The effective electron mass is to be calculated, candidate by candidate, for 8 crystals that contain aluminium until one matches 0.37 mₑ within 0.01 mₑ. All runs use BLYP in Quantum ESPRESSO 7.5. The crystal structures were relaxed beforehand with PBEsol. For each candidate, the minimum direct gap is known from earlier calculations and is listed below.

```
candidate,structure,minimum direct gap (eV)
Al2Ga3InN6,P3m1,1.15
ScAl2In3N6,Cm,1.48
Y3Al2InN6,P3m1,1.52
ScAl2BiO6,I-42m,2.82
LaYAl2O6,P4/mmm,3.71
Sc3Al2InN6,P3m1,2.18
Al4SbAs3,Cm,1.10
Al2GaInN4,P3m1,1.38
```

Earlier results for crystals that contain aluminium show that a larger minimum direct gap mostly goes with a larger effective electron mass, which guides the choice of candidates. The search begins with Al2Ga3InN6. Its calculated effective electron mass is 0.22 mₑ. The value is too low. Next comes Sc3Al2InN6, with a larger minimum direct gap of 2.18 eV, giving 0.37 mₑ. No further candidates need to be examined, since this crystal meets the tolerance.